**Finding the strain along [001] under uniaxial stress that gives Sr2ZrRuO6 (I4/m) a wanted volume per atom**

At which strain along [001] under uniaxial stress does the volume per atom of Sr2ZrRuO6 (I4/m) reach 13.520 Å³, within 0.006 Å³? To answer this, calculations with MACE-MPA-0 in MACE 0.3.16 are run at several settings. Runs can be made at 0, +0.8, +1.6 and +2.4 %, but not at values in between or beyond these.

The first run, at +1.6 %, gives 13.559 Å³. The result up to this point is too high. It is known that stretching a crystal usually gives it more volume, so the setting has to be shifted accordingly, and with +0.8 % the calculation gives 13.520 Å³. At +0.8 % we obtain 13.520 Å³, close enough to 13.520 Å³, so the search is complete after two runs.